At which pressure does the mean nearest-neighbour distance of Si (Pm-3m) come to 2.4750 Å, within 0.0030 Å? Calculations with PBEsol, run in Quantum ESPRESSO, are used to settle this. The available settings are 0, 2.5, 5 and 10 GPa, and runs at any other setting are not possible.

The search begins at 0 GPa, where the calculation gives 2.5108 Å. It is known that pressure usually brings the atoms closer together. With the value so far too high, the workflow continues on the side this indicates and calculates 2.5 GPa, which yields 2.4928 Å.

The linear estimate from the last two runs is about 5.0 GPa. Taking the nearest available setting, 5 GPa, the calculation gives 2.4764 Å. This result lies within the tolerance around the target of 2.4750 Å, so the search stops here after three runs.